# Finding the uniaxial strain along z that gives CsPbBr3 (cubic perovskite) the wanted energy above the undeformed crystal

Here we search for the uniaxial strain along z that gives CsPbBr3 (cubic perovskite) an energy above the undeformed crystal of 1.2 meV/atom, within 0.3 meV/atom. Each run is a calculation with LDA in the unnamed plane-wave code. Only the settings -3, -2.4, -1.8, -1.2 and −0.6 % can be used for the runs, so we have to pick from this list.

At −2.4 %, the first calculation gives 4.7 meV/atom.

The current result is too high. We can use what we know, namely that the energy rises as the crystal is deformed further, to pick −1.2 % as the next setting. It gives 1.1 meV/atom.

Good, that lies within the tolerance of the target value. The search ends here.